Determination of the strain along the line at right angles to a shortest lattice vector under uniaxial stress at which WMoS4 (single layer) attains a prescribed minimum direct gap

The question addressed here is which strain along the line at right angles to a shortest lattice vector under uniaxial stress yields a minimum direct gap of 2.477 eV for WMoS4 (single layer), within 0.009 eV. It is answered by GLLB-SC calculations in GPAW. The geometries were not relaxed in these calculations but had been optimized earlier with PBEsol. Runs can be carried out at 0, +1, +2 and +3 % and at no other settings.

At +2 %, a value of 2.356 eV is obtained. As the value is too low and one run gives no indication of the direction to take, the calculation is repeated at +1 %, yielding 2.416 eV.

A straight line through the last two results reaches the target at about 0.0 %. The nearest available setting, 0 %, gives 2.473 eV. Since the deviation from 2.477 eV is within the tolerance, this setting was accepted and the search was terminated after three runs.